Calculations with r2SCAN+rVV10 in VASP search 10 crystals that contain aluminium for a band gap of 1.820 eV, within 0.080 eV, one candidate at a time. A prior relaxation with r2SCAN supplies the crystal structures for these calculations. The following table gives the known mean atomic mass of all candidates.

| candidate | structure | mean atomic mass (u) |
|---|---|---|
| La2ScAlO6 | P4/mmm | 44.58 |
| AlIn3AsN3 | Pm | 61.05 |
| TaAl2W3Mo2 | C2 | 122.29 |
| GaAlAs2 | R-3m | 61.64 |
| Al2InN3 | Cmc2_1 | 35.13 |
| Sr2TaAlO6 | P4/mmm | 47.92 |
| Al3Ir | R-3m | 68.29 |
| Al3Cu2Ir | Fmm2 | 66.71 |
| AlIn2SbP2 | Imm2 | 73.39 |
| AlAgO2 | R-3m | 41.71 |

Among crystals that contain aluminium, a higher mean atomic mass mostly goes with a smaller band gap, as earlier results show. The search uses this to pick candidates.

The first candidate is AlIn2SbP2, and its band gap is 0.663 eV. The result falls short of the target. We turn to a crystal with a lower mean atomic mass, Sr2TaAlO6 with 47.92 u, and obtain 1.418 eV. To raise the result, the next candidate is AlAgO2, whose mean atomic mass of 41.71 u is lower. It gives 1.845 eV. This matches the target of 1.820 eV, and the search stops after three runs.